At what biaxial strain in the (100) plane does the strain normal to the plane of ZrPtSe2S2 (C2/m) reach −0.7 %, to within 0.1 %? We answer this with CHGNet 0.3.0+D3(BJ) calculations in the chgnet package. Calculations are available only at -1, -0.5, +0.5 and +1 %, so the answer has to be one of these settings.

A first calculation at −1 % yields 1.3 %. At present the result is too high. We know that a crystal that is stretched in a plane usually gets thinner across it, and this points towards +0.5 %. That setting gives −0.7 %. We have thus reached −0.7 % within the tolerance, and the search finishes here.